The question addressed by these rigid-ion Morse calculations in LAMMPS is at which pressure the mean nearest-neighbour distance of BaZrAl2O6 (P2_1/m) equals 1.8348 Å, within a tolerance of 0.0007 Å. Only the settings 0, 1.5, 3 and 6 GPa were available for the runs.

The search begins at 0 GPa, with a result of 1.8371 Å.

At this point the result is too high. It is known that pressure usually brings the atoms closer together. This points the search toward 1.5 GPa, where the value is 1.8336 Å.

Both neighbouring settings, 0 GPa and 1.5 GPa, miss the tolerance, although the target of 1.8348 Å lies between their results. The search therefore reports 1.5 GPa as the closest, with 1.8336 Å. Interpolating linearly between the two results gives an estimate of about 1.0 GPa.